## The biaxial strain in the (100) plane at which W2Mo2Te5Se2S (Cm) reaches a given band gap

The runs below search for the biaxial strain in the (100) plane that gives W2Mo2Te5Se2S (Cm) a band gap of 0.657 eV, allowing 0.020 eV either way. They were done with r2SCAN+rVV10 in VASP 6.6.1. The data set contains runs for -2.4, -1.2, 0, +1.2 and +2.4 %, and for no other settings.

Starting at 0 %, the calculation gives 0.811 eV. Since the value is too high and the direction is not yet known, a second run is made at -2.4 %. The result is 0.909 eV. From a straight line through the last two points, the target lies at about +3.8 %. The run at +2.4 %, which is closest to that, gives 0.457 eV. With the target somewhere between the results at 0 % and +2.4 %, the next setting is +1.2 %, and the result is 0.649 eV. This meets the target of 0.657 eV within the tolerance. The search took four runs in total. Interpolated between the runs, the point where the value is exactly 0.657 eV lies at about +1.14 %.